Searching crystals that contain zinc for a given elastic constant C11

Which of 13 crystals that contain zinc has an elastic constant C11 of 180.4 GPa, within 8.0 GPa? Candidates are calculated one at a time, using PBE in CP2K 2026.2.

Known values of the volume per atom, from earlier calculations, are as follows:

| candidate | volume per atom (Å³) |
|---|---|
| NbZn3 (Cu3Au type) | 15.4 |
| ZnS (zinc blende) | 20.3 |
| ZnCdO2 (P3m1) | 14.7 |
| RbScZnN2 (P-4m2) | 19.5 |
| ZnO (rock salt) | 10.3 |
| ZnHgS2 (R3m) | 23.5 |
| ZnNi (CsCl type) | 12.2 |
| Zn3Se2S (I-4m2) | 22.6 |
| VZn3 (Cu3Au type) | 14.1 |
| ZnPt3 (Cu3Au type) | 15.2 |
| Zn2CuAu (Heusler) | 14.8 |
| HfZnO3 (R3c) | 11.8 |
| ZnCd2Te3 (P3m1) | 34.4 |

The choice is guided by earlier results for crystals that contain zinc. There, a larger volume per atom usually means a lower elastic constant C11.

1. ZnO is calculated first. It gives 214.9 GPa.
2. The result exceeds the target. So the search moves to a larger volume per atom, picking VZn3 (14.1 Å³). The result is 175.1 GPa.

This is the crystal sought. The search ends after two runs.